# Finding the biaxial strain in the (110) plane at which TiRu (CsCl type) reaches a target volume per atom

For TiRu (CsCl type), the biaxial strain in the (110) plane is sought at which the volume per atom comes to 14.47 Å³, with a tolerance of 0.02 Å³. Each run is a SevenNet-l3i5 calculation in SevenNet. Calculations are available only at -1.6, -0.8, 0, +0.8 and +1.6 %.

The search starts at −0.8 %, where the result is 14.58 Å³.

So far the value is too high. It is known that stretching a crystal usually gives it more volume. The next run accordingly used −1.6 % and obtained 14.48 Å³.

The result is close enough to 14.47 Å³ to lie within the tolerance, so the search stops here.